The aim is to find the biaxial strain in the (100) plane at which the mean nearest-neighbour distance of Zn5CdO6 (Cm) comes to 1.989 Å, within 0.001 Å, using PET-MAD-S 1.6 calculations in UPET. Calculations can be carried out only at the following settings: 0, +0.8, +1.6 and +2.4 %.

The first run, at 0 %, gives 1.980 Å. It is known that stretching a crystal usually moves its atoms apart. With the current value too low, the search moves to +0.8 %, and the run returns 1.985 Å. From a linear estimate through the last two runs, the target lies near +1.44 %. The run at +1.6 %, the closest available, gives 1.989 Å. This meets the target of 1.989 Å within the tolerance, and no further runs are needed after three runs.